### Search over share of O replaced by N for a target density of states near the Fermi level of CuO (P4_2/mmc)

It is to be determined at which share of O replaced by N the density of states near the Fermi level of CuO (P4_2/mmc) is 0.50 states/eV per atom, with a tolerance of 0.01 states/eV per atom. LDA calculations in CP2K 2026.2 are used for this. The crystal structures had been relaxed with PBE before these calculations were made. For this question, results can be obtained at 0, 6.25, 12.5 and 25 % only.

A first run was made at 6.25 %, giving 0.53 states/eV per atom. This value is too high, and from a single run the direction of the correction cannot be told, so a second run was made at 25 %. It gave 0.44 states/eV per atom. Drawing a straight line through the last two results gives about 12.5 % for the target. At 12.5 %, the nearest setting available, 0.50 states/eV per atom was found. This agrees with the target of 0.50 states/eV per atom within the tolerance. The search is therefore completed, after three runs.